Crystals that contain yttrium screened for a given band gap

A band gap of 0.72 eV, within 0.10 eV, is looked for among 8 crystals that contain yttrium. Candidates are calculated singly with PBEsol in VASP 6.6.1.

Already available for all candidates is the mean atomic mass, as listed below.

<table>
<tr><th>candidate</th><th>structure</th><th>mean atomic mass (u)</th></tr>
<tr><td>LuYNi4Si4</td><td>C2/m</td><td>61</td></tr>
<tr><td>Y3Hf3CoHg2</td><td>Amm2</td><td>140</td></tr>
<tr><td>YAuSb2</td><td>P4/nmm</td><td>132</td></tr>
<tr><td>Y3InN4</td><td>C2/m</td><td>55</td></tr>
<tr><td>YHf2B6</td><td>R-3m</td><td>57</td></tr>
<tr><td>YSc2GaN4</td><td>R3m</td><td>38</td></tr>
<tr><td>YSb5O12</td><td>R-3m</td><td>49</td></tr>
<tr><td>YInH6O6</td><td>P-6</td><td>22</td></tr>
</table>

Among crystals that contain yttrium, a higher mean atomic mass has mostly been found together with a smaller band gap in earlier results. The choice of the next candidate was guided by this. The first candidate is LuYNi4Si4, for which 0.00 eV is obtained. Too low a value is found, so the search moves to a lower mean atomic mass. For YSc2GaN4, with 38 u, 0.42 eV is obtained. The linear estimate from the last two results is a mean atomic mass of about 22 u. The remaining candidate nearest to that is YInH6O6, at 22 u, and it gave 2.95 eV. Search outcome: no match. According to the guiding rule and the values computed so far, the wanted crystal should have a mean atomic mass in the range 22 u to 38 u. No candidate left untested falls within this range. The closest value, 0.42 eV, was given by YSc2GaN4.